This search aims to find the biaxial strain in the (001) plane at which AlGa2InPN3 (Pm) attains a volume per atom of 13.76 Å³, to within 0.03 Å³, using LDA calculations in CP2K 2026.2. Runs were possible at -3, -2, -1 and 0 % and at no other settings, which limits the question to these points.

The first run, at 0 %, gives 13.92 Å³.

The value so far was too high. Because stretching a crystal usually gives it more volume, the next run used −2 %, which gave 13.58 Å³.

The straight line through the two latest points crosses the target at about −0.9 %, and the nearest available setting, −1 %, yields 13.75 Å³.

The result falls within the tolerance, which ends the search after three runs.

Each run described in this section appears in the table below, arranged in the order in which it was made.

<table>
<tr><th>strain (%)</th><th>volume per atom (Å³)</th></tr>
<tr><td>0</td><td>13.92</td></tr>
<tr><td>−2</td><td>13.58</td></tr>
<tr><td>−1</td><td>13.75</td></tr>
</table>